# A search through crystals that contain silicon for a wanted maximum zone-centre phonon frequency without LO shift

This part of the report searches 9 crystals that contain silicon for one with a maximum zone-centre phonon frequency without LO shift of 357.2 cm⁻¹, within 20.0 cm⁻¹, and the maximum zone-centre phonon frequency without LO shift of each candidate is calculated in turn with PBEsol in Quantum ESPRESSO 7.5.

For each of the candidates, the volume per atom had already been calculated previously, and the values are listed below.

| candidate | structure | volume per atom (Å³) |
|---|---|---|
| MgSiN2 | R-3m | 8.44 |
| TiSi2C3 | I-4m2 | 11.19 |
| Hf2Si3C5 | P3m1 | 12.49 |
| YAl2Si2 | P-3m1 | 19.59 |
| BaSi2 | P4_332 | 24.70 |
| SiGe | P3m1 | 21.31 |
| ZrSiS | P4/nmm | 16.56 |
| ScNbSi2 | Pmn2_1 | 16.10 |
| MgSiSb2 | I-42d | 29.84 |

Earlier results for crystals that contain silicon show that those with a larger volume per atom mostly have a lower maximum zone-centre phonon frequency without LO shift, and this trend was used to guide the choice of candidates.

The first calculation was done for MgSiN2, and the result is 763.4 cm⁻¹.

Since the result is too high, I chose a crystal with a larger volume per atom next, namely SiGe (21.31 Å³), and it gives 479.9 cm⁻¹.

A straight line through the last two results puts the target at a volume per atom of about 26.88 Å³. Of the remaining candidates, BaSi2 comes closest with 24.70 Å³, and it gives 367.6 cm⁻¹.

This is close enough to the target of 357.2 cm⁻¹, so this crystal is the one that was sought, found after three runs.